# Which of the crystals that contain indium has the wanted mean nearest-neighbour distance?

Using PBE+D4 calculations in VASP 6.6.1, one crystal at a time, we look among 12 crystals that contain indium for a mean nearest-neighbour distance of 2.635 Å, within 0.020 Å.

For each candidate we already know the mean atomic mass, as shown in the following table.

| candidate | mean atomic mass (u) |
|---|---|
| InBP2 (P-4m2) | 46.89 |
| In8AsP7 (R3) | 75.64 |
| GaInSe3 (R3m) | 84.29 |
| Ga3InTe2Se2 (P3m1) | 92.14 |
| AlIn2P3 (P3m1) | 58.26 |
| GaIn2As3 (Imm2) | 87.35 |
| AlGaIn2O6 (P-6m2) | 42.23 |
| In2Se3 (R-3m) | 93.31 |
| Ga3InSe2S2 (P3m1) | 68.26 |
| InN (wurtzite) | 64.41 |
| InAs (wurtzite) | 94.87 |
| Ga2In2SbP3 (Amm2) | 72.97 |

For crystals that contain indium, earlier results indicate that mean atomic mass and mean nearest-neighbour distance mostly rise together: those with a higher mean atomic mass tend to have a larger mean nearest-neighbour distance. We let this steer the search.

First we calculate GaIn2As3 and obtain a mean nearest-neighbour distance of 2.522 Å. This is too low, so we turn to a crystal with a higher mean atomic mass: InAs, whose mean atomic mass is 94.87 u. It gives 2.644 Å. With this result the search ends, since the crystal matches the target of 2.635 Å.